The task was to find, among 9 crystals of space group P3m1, one whose minimum direct gap was 0.29 eV within 0.04 eV. Candidates were calculated one at a time with revPBE+D3(BJ) in CP2K. From earlier calculations, the candidates had the following values of volume per atom:

```json
[
  {"candidate": "Cd2SeS", "volume per atom (Å³)": 26.8},
  {"candidate": "CaAlSiH", "volume per atom (Å³)": 16.2},
  {"candidate": "AlInAsP", "volume per atom (Å³)": 23.7},
  {"candidate": "ZnSiN2", "volume per atom (Å³)": 10.4},
  {"candidate": "AlIn2As3", "volume per atom (Å³)": 26.1},
  {"candidate": "Zn5CdSeS5", "volume per atom (Å³)": 20.6},
  {"candidate": "AlIn2Sb3", "volume per atom (Å³)": 32.5},
  {"candidate": "Al3AsP2", "volume per atom (Å³)": 20.5},
  {"candidate": "CdPbTeSe", "volume per atom (Å³)": 35.6}
]
```

In earlier results for crystals of space group P3m1, the minimum direct gap was mostly smaller when the volume per atom was larger. The candidates were chosen with this in mind.

1. For the first candidate, Cd2SeS, the minimum direct gap came out as 0.85 eV.
2. Too high: the next choice was AlIn2Sb3, whose volume per atom was larger at 32.5 Å³. The result was 0.28 eV.

This was the crystal the search had been looking for, found after two runs.